Aim: to find the biaxial strain in the (0001) plane at which the band gap of LiGaS2 (P-3m1) reaches 1.50 eV, within 0.02 eV. Method: PBEsol calculations in VASP. The available settings are limited to -3, -1.5, 0, +1.5 and +3 %, and each run uses one of these.

Run 1, at 0 %, gives 1.38 eV. The value falls short of the target, and one run does not show which way to go, so +3 % is tried next. It gives 1.51 eV. The value is within the tolerance, which ends the search after two runs. Interpolation between runs: exactly 1.50 eV at about +2.77 %.